# Pressure required for a target volume per atom of KPrH2 (P-3m1)

At which pressure does the volume per atom of KPrH2 (P-3m1) reach 16.46 Å³, within 0.10 Å³? Calculations with PBEsol in VASP 6.6.1 answer this. The accessible settings are limited to 0, 1.5, 3 and 4.5 GPa.

First run: 3 GPa, with 15.81 Å³. So far the value is too low, and pressure lowers the volume per atom. This points to 0 GPa, which gives 17.46 Å³.

A linear estimate from the last two runs puts the target near 1.8 GPa. The closest setting available is 1.5 GPa, which gives 16.51 Å³. The target 16.46 Å³ is met within the tolerance, which ends the search after three runs.